### Finding the pressure that gives Zn5CdO6 (P3m1) a chosen lattice parameter a

Here the task is to find the pressure that brings the lattice parameter a of Zn5CdO6 (P3m1) to 3.2610 Å, with a tolerance of 0.0060 Å. The runs are done with PET-OMat-S in UPET. Keep in mind that the only settings I am able to compute are 0, 4, 8, 12 and 16 GPa.

The first run, at 12 GPa, gives 3.2309 Å. So far the result is too low, and I know that pressure usually shortens the lattice parameters. That points me to 8 GPa. It gives 3.2605 Å. The result lies within the tolerance of the target, so I am done after two runs.